The in-plane stress of Ba2ZrTiO6 (Fm-3m) depends on the biaxial strain in the (110) plane. We look for the setting that gives 4.782 GPa, within 0.500 GPa. Each run uses SevenNet-l3i5+D3(BJ) in SevenNet 0.13.0. Only a fixed set of settings is available: -1.6, -0.8, +0.8 and +1.6 %.

The first run, at -0.8 %, gives -2.628 GPa. Physics points the way here: more stretching needs more tensile stress. With the value too low, we pick +1.6 %. The result is 4.785 GPa. The result is within the tolerance, so no further run is needed.